Task: find the pressure at which the mean nearest-neighbour distance of FeNiPd2 (P2/m) reaches 2.6037 Å, within 0.0030 Å. Calculations with EAM in LAMMPS 22 Jul 2025 answer this. Runs are possible only at 0, 4, 8 and 12 GPa.

Run one: 0 GPa, giving 2.6407 Å. So far the result is too high, and pressure usually brings the atoms closer together. That points to 4 GPa, which gives 2.6208 Å.

By a linear estimate, the target lies near 7.4 GPa. The next run uses the nearest setting, 8 GPa, and returns 2.6018 Å. That is within the tolerance of the target, so the search ends.